# A search among films that contain scandium for a given band gap: progress report

Among 8 films that contain scandium, we want one with a band gap of 2.4 eV, accepting a deviation of up to 0.1 eV. The candidates are run one by one with PBEsol in the unnamed plane-wave code.

For each candidate, the mean nearest-neighbour distance is known from previous calculations, as listed below.

| candidate | crystal structure | film | mean nearest-neighbour distance (Å) |
|---|---|---|---|
| La3Sc(100) | Imm2 | 5.4 Å | 3.30 |
| ScGa2InO6(100) | – | 13 Å, Sc at the surface | 1.90 |
| LiSc2Cu3Si3(10-10) | – | 11 Å, Li at the surface | 2.50 |
| ScHfCu2(110) | P4/mmm | 4.5 Å | 2.57 |
| ScAlN2(010) | Pna2_1 | 13.7 Å | 1.91 |
| YScInN3(110) | I4mm | 9.4 Å | 2.23 |
| YSc4InN6(110) | – | 9 Å, In at the surface | 2.21 |
| ScInSe2(11-20) | R3m | 5.7 Å | 2.63 |

For films that contain scandium, previous results suggest that the mean nearest-neighbour distance and the band gap tend to move in opposite directions: a larger mean nearest-neighbour distance mostly means a smaller band gap. The search makes use of this.

A first run for LiSc2Cu3Si3(10-10) yields 0.0 eV.

Since the value is too low, we picked ScGa2InO6(100), which has a smaller mean nearest-neighbour distance of 1.90 Å. The result is 2.4 eV.

ScGa2InO6(100) gives 2.4 eV, which meets the target, so the search is complete after two runs.